For SnSe (Cmcm), which biaxial strain in the (010) plane gives a strain normal to the plane of −0.24 %, within 0.04 %? We answer this with calculations in VASP, using rev-vdW-DF2. Runs are possible at -1.5, -0.75, +0.75 and +1.5 % and at no other settings.

The search starts at −0.75 %. The result there is 0.23 %. The value so far is too high. Since a crystal that is stretched in a plane usually gets thinner across it, the next setting to try is +0.75 %, which gives −0.12 %. From the last two runs, a linear estimate places the target near +1.26 %. The run at +1.5 %, the nearest available, yields −0.32 %. The target of −0.24 % lies between the results for +0.75 % and +1.5 %, which are neighbouring settings, yet neither result falls within the tolerance. The closer of the two is +1.5 %, with −0.32 %. A straight line between the two results reaches the target at about +1.20 %.